Screening crystals of space group P2/m for a wanted volume per atom

Among 10 crystals of space group P2/m, the goal is a volume per atom of 9.11 Å³, within 0.60 Å³. Candidates are calculated individually with LDA using VASP. The mean atomic mass is already known for every candidate, as listed below.

| candidate | mean atomic mass (u) |
|---|---|
| Fe3NiAu4 | 126.8 |
| Fe3Ni5 | 57.6 |
| CuSbI4 | 115.5 |
| Zn2Co4AgAu | 83.9 |
| CuSbBr4 | 84.2 |
| FeCo2Ni3 | 58.3 |
| CoPtRu2Si8 | 56.7 |
| Al7Co2Ni5 | 42.9 |
| CuSbCl4 | 54.5 |
| HfSi3O8 | 32.6 |

In crystals of space group P2/m, the mean atomic mass and volume per atom have tended to move together in earlier results: a higher mean atomic mass mostly means a larger volume per atom. That guides the search.

I started with CuSbBr4, whose volume per atom comes out as 26.23 Å³. That is too high, so the next candidate should have a lower mean atomic mass: HfSi3O8, with 32.6 u. It gives 8.77 Å³. With this result the crystal counts as a match for 9.11 Å³, and no further candidates need to be checked.